Crystals that contain platinum: locating a crystal with a chosen Debye temperature

Target: a Debye temperature of 310.24 K, within 7.00 K. Candidates: 12 crystals that contain platinum. Method: PET-OMAD-S in UPET 0.3.1, one candidate per run. Known values of volume per atom from earlier calculations:

| candidate | volume per atom (Å³) |
|---|---|
| ZrPt3 (Cu3Au type) | 15.936 |
| Pt2Ir2Si3Ge (Pm) | 14.797 |
| TaPt (P4/mmm) | 15.857 |
| GaInPt (half-Heusler) | 19.609 |
| InTlPt (half-Heusler) | 22.513 |
| Pt6Si2Ge (Cmmm) | 15.650 |
| Pt3Pb (Cu3Au type) | 16.846 |
| LiAl2Pt (Heusler) | 13.752 |
| AuPt (WC type) | 15.983 |
| LiPt7 (Fm-3m) | 14.540 |
| Sc3NiPt2 (P-3m1) | 16.696 |
| V3Pt (Pm-3n) | 13.419 |

Among crystals that contain platinum, those with a larger volume per atom mostly have a lower Debye temperature, according to earlier results. The search uses this trend.

The search begins with Pt3Pb, which gives 203.18 K.

Below the target, the search moves to a smaller volume per atom and takes V3Pt (13.419 Å³). This gives 425.97 K.

Linear estimate: a volume per atom of about 15.199 Å³. Nearest remaining candidate: Pt2Ir2Si3Ge, at 14.797 Å³. Result: 327.61 K.

This is too high, so a crystal with a larger volume per atom is next: Pt6Si2Ge, with 15.650 Å³. It gives 258.34 K.

The search found no matching crystal. Judging by the results and the guiding rule, the wanted volume per atom lies between 14.797 Å³ and 15.650 Å³. The untried candidates all fall outside these limits. Of the computed crystals, Pt2Ir2Si3Ge came nearest, at 327.61 K.